Which biaxial strain in the (001) plane gives C (diamond) a density of 3.41 g/cm³, within 0.02 g/cm³? Calculations with PBEsol in VASP settle this. We can run the calculations only at -2.4, -1.2, 0, +1.2 and +2.4 %.

We begin with −2.4 %, which gives 3.70 g/cm³.
The current value is too high. Physics tells us that stretching a crystal usually lowers its density. On that basis we pick 0 % next and get 3.55 g/cm³.
Fitting a straight line to the last two runs puts the target near +2.2 %. We take +2.4 %, the closest setting, which yields 3.40 g/cm³.
This lies within the tolerance, so the search stops here after three runs.